# The thickness of a film with (001) faces at which Al2O3 (C2/m) has the wanted surface energy

I looked for the thickness of a film with (001) faces at which the surface energy of Al2O3 (C2/m) hits 1.165 J/m² (tolerance 0.030 J/m²), using PBEsol in GPAW 26.7.0. Runs are only available at 5.5, 10.9, 16.4 and 21.9 Å.

Starting at 16.4 Å: 1.695 J/m². Too high, but one run can't show which way to move. A second run at 21.9 Å: 1.697 J/m².

Wrong way. Going to the other side, 10.9 Å gives 1.682 J/m². Correct direction, too small a step. Next run at 5.5 Å: 1.157 J/m². Close enough to 1.165 J/m², so that ends the search after four runs.